Finding a crystal with a chosen change in volume per atom among indium-doped crystals

The task is to find, among 13 indium-doped crystals, a crystal with a change in volume per atom of 1.031 %, to within 0.200 %. Each candidate is calculated separately with r2SCAN in VASP 6.6.1. The distance to the site's neighbours of each candidate has been calculated before. These results are collected below.

```
candidate,crystal structure,defect,mean distance to neighbours (Å)
ZnCdTe2,R3m,"In-doped, cell of 28 atoms",2.95
LaZnHg2,Heusler,"In-doped, cell of 32 atoms",3.22
TiCo2Sn,Heusler,"In-doped, cell of 32 atoms",2.64
Pb6SeS5,P2/m,"In-doped, cell of 24 atoms",2.80
ZnCdHgTe3,P3m1,"In-doped, cell of 24 atoms",2.88
PbSe2,I4/mcm,"In-doped, cell of 24 atoms",3.16
BP,zinc blende,"In-doped, cell of 54 atoms",2.31
AlTlS2,P6_3/mmc,"In-doped, cell of 32 atoms",2.58
CuBC4N4,P-43m,"In-doped, cell of 40 atoms",2.07
TiAl,P4/mmm,"In-doped, cell of 32 atoms",2.90
KAlSiO4,P31c,"In-doped, cell of 42 atoms",2.01
MgZn2CdO4,R3m,"In-doped, cell of 32 atoms",2.09
MgMoO4,P2/c,"In-doped, cell of 24 atoms",2.16
```

A trend from earlier results guides the choice. Among indium-doped crystals, those whose distance to the site's neighbours is larger mostly have a change in volume per atom that is smaller. First in line is In-doped CuBC4N4. The calculated change in volume per atom is 2.636 %. We are above the target, so the next crystal should have a larger distance to the site's neighbours. In-doped AlTlS2 fits, with 2.58 Å, and gives 2.219 %. The value is above the target. We therefore choose In-doped ZnCdHgTe3, which has a larger distance to the site's neighbours of 2.88 Å, and obtain 1.399 %. Drawing a straight line through the last two results, we expect the target near a distance to the site's neighbours of 3.01 Å. The closest remaining candidate is In-doped ZnCdTe2 at 2.95 Å, and it gives 2.744 %. The rule of thumb fails for In-doped ZnCdTe2. Its result lies further from the target, so the distance to the site's neighbours does not tell the whole story. We go on. We are above the target, so the next crystal should have a larger distance to the site's neighbours. In-doped LaZnHg2 fits, with 3.22 Å, and gives 0.986 %. That value is near enough to the target, and we stop here with this crystal.